# Progress on finding a wanted minimum direct gap among crystals of two elements

Our aim is a crystal with a minimum direct gap of 5.901 eV, within 0.100 eV, among 9 crystals of two elements. We calculate candidates one after the other with WC in GPAW. We relax the crystal structures with PBE before these calculations. Each candidate comes with a known mean atomic mass, listed below.

```
candidate    structure  mean atomic mass (u)
WO3             P6/mmm                    58
ZnSe            P6_3mc                    72
SiO2            P6_222                    20
Ta2O5             Pmm2                    63
SnS2             Fd-3m                    61
CoSb3             Im-3                   106
CdSe       zinc blende                    96
TeO2        P2_12_12_1                    53
Na3Sb         P6_3/mmc                    48
```

Earlier results for crystals of two elements show that those with a higher mean atomic mass mostly have a smaller minimum direct gap, and this guides the choice. For Na3Sb, the first candidate, we get 0.390 eV. Too low. We therefore turn to SiO2, whose mean atomic mass is lower at 20 u, and obtain 5.956 eV. This crystal is the one the search looks for, so it ends here.